## Finding the pressure that gives Cd4Te3Se (R3m) the wanted lattice parameter c

Target: a lattice parameter c of 42.7099 Å for Cd4Te3Se (R3m), within 0.0800 Å, to be reached by adjusting the pressure. Runs use PBEsol in SIESTA 5.4.2. Calculations are available at 0, 2, 4 and 6 GPa and at no other settings.

The first run, at 0 GPa, gives 44.3333 Å.

Current result too high, and pressure usually shortens the lattice parameters, so the search moves to 2 GPa. Result: 43.7395 Å.

A straight line through the last two runs reaches the target at about 5.5 GPa. The nearest available setting is 6 GPa, which gives 42.7648 Å.

Target reached within the tolerance after three runs, so no further runs are needed.